At which pressure does the lattice parameter c of Hf2WSiO8 (Pm) reach 9.357 Å, to within 0.003 Å? Calculations with r2SCAN in VASP 6.6.1 are used to find out. Calculations can be run only at the following settings: 0, 1.5, 3 and 4.5 GPa.

The first run, at 0 GPa, gives 9.393 Å. The value so far is too high. Since pressure usually shortens the lattice parameters, the next setting to try is 1.5 GPa, which gives 9.374 Å. A straight line through the last two runs reaches the target at about 2.8 GPa. The nearest available setting is 3 GPa, which gives 9.356 Å. Since this is close enough to 9.357 Å, the search ends at this point.